### Biaxial strain in the (100) plane required for a target mean nearest-neighbour distance in Sr2TiNbO6 (P4/mmm)

For Sr2TiNbO6 (P4/mmm), the biaxial strain in the (100) plane giving a mean nearest-neighbour distance of 2.124 Å, within 0.001 Å, was sought. The runs used LDA in VASP. Runs were available for 0, +1.5, +3 and +4.5 %, and only for these.

The search began at +1.5 %, which gave 2.115 Å.
It is known that stretching a crystal usually moves its atoms apart. With the value too low, +3 % was chosen next and gave 2.123 Å.
The result lay within the tolerance of the target, so no further runs were made.